**Finding the strain along [010] under uniaxial stress that gives Al4GaInP6 (C222) a chosen transverse strain**

Using GFN1-xTB in tblite 0.8.0, we search for the strain along [010] under uniaxial stress at which the transverse strain of Al4GaInP6 (C222) comes to 0.23 %, allowing a deviation of 0.05 %. We can run the calculation only at -1.5, -0.75, +0.75 and +1.5 %.

The search opens with a run at +1.5 %. It yields -0.51 %. So far the value is too low. Given that a crystal that is stretched in one direction usually shrinks across it, the search turns to -0.75 %, where the calculation yields 0.26 %. This lies within the tolerance, and the search ends after two runs.